The problem is to find the uniaxial strain along z at which the volume per atom of Y (hcp) reaches 33.30 Å³, within 0.06 Å³. Calculations with PBE in the unnamed plane-wave code are used to answer it. Calculations are available only at the following settings: -3, -2.5, -2, -0.5, 0, +0.5, +1, +1.5, +2 and +2.5 %.

The calculation at +1.5 %, our starting point, gives 33.44 Å³.

Because stretching a crystal usually gives it more volume, a result that is too high tells us on which side of the current setting to look. The next run uses 0 % and yields 32.94 Å³.

A linear estimate from the last two results places the target near +1.08 %. We therefore run at +1 %, the nearest setting available, and obtain 33.27 Å³.

This agrees with the target within the tolerance, and the search concludes.